This entry tracks a search for the biaxial strain in the (001) plane that brings the in-plane stress of ZrTi6N7 (C2/m) to 3.042 GPa, within 0.600 GPa, using GFN1-xTB calculations in tblite. Calculations are available only at the following settings: -1.5, -0.75, +0.75 and +1.5 %.

The first run, at +1.5 %, gives 5.774 GPa. The value so far is too high. Since more stretching needs more tensile stress, the next setting to try is +0.75 %, which gives 2.990 GPa.

The search is finished: the result lies within the tolerance, reached in two runs. To hit 3.042 GPa exactly, interpolation between the runs suggests a setting of about +0.764 %.